We want to know at what biaxial strain in the (100) plane the band gap of HgCl2 (Pnma) comes to 4.464 eV, give or take 0.008 eV. To find out, we run HSE06+D3 in VASP. The available settings are 0, +1.5, +3 and +4.5 %. Nothing in between can be computed.

We start at 0 % and get 4.347 eV.

The first run used the setting at one end of the range, and its result was too low. That leaves only the settings on one side, so the next run uses +3 %, which gives 4.461 eV. This value is close enough to the target, and we stop after two runs.